Target: formation energy of -0.7160 eV/atom (tolerance 0.0600 eV/atom). Candidates: 10 crystals that contain nitrogen. Method: rVV10, VASP 6.6.1, one candidate per run.

Earlier calculations give the following volume per atom for each candidate.

| candidate | structure | volume per atom (Å³) |
|---|---|---|
| ZrNb2VN4 | P3m1 | 10.943 |
| GaB3Sb2N2 | Pmm2 | 15.981 |
| AlBN2 | Amm2 | 11.075 |
| Mg3BN3 | P4/mmm | 10.911 |
| PbH22C16Br6N2F2 | P-1 | 12.284 |
| AlB3N4 | P-6m2 | 10.604 |
| Na2C2SN2O | Pm | 16.633 |
| AlBN2 | C2/m | 11.431 |
| NiBN2 | P-6m2 | 11.594 |
| HfTiN2F2 | P-4m2 | 10.998 |

In earlier results for crystals that contain nitrogen, volume per atom and formation energy mostly rise together: a larger volume per atom means a higher formation energy. This informs which candidate is tried.

For GaB3Sb2N2, the first candidate, the calculation gives 0.4994 eV/atom. This is too high, so a crystal with a smaller volume per atom is next: PbH22C16Br6N2F2, with 12.284 Å³. It gives -0.3530 eV/atom. Linear estimate from the last two results: volume per atom ≈ 10.710 Å³. Nearest remaining candidate: AlB3N4 (10.604 Å³), result -0.6750 eV/atom. The crystal sought has been found, after three runs.